At which pressure does the maximum zone-centre phonon frequency without LO shift of AlRu (CsCl type) come to 310 cm⁻¹, within 2 cm⁻¹? Calculations with PBE in GPAW answer this. Runs are available only at the following settings: 0, 3, 6 and 12 GPa.

The first calculation is done at 12 GPa and comes out at 342 cm⁻¹. A first run at the edge of the range gave too high a value. There is nothing further out to try, so the search moves inward to 3 GPa, which yields 318 cm⁻¹. The last two runs, joined by a straight line, give an estimate of about 0.0 GPa. The next run therefore goes to 0 GPa, the nearest available setting, giving 309 cm⁻¹. That falls within the tolerance, which completes the search in three runs.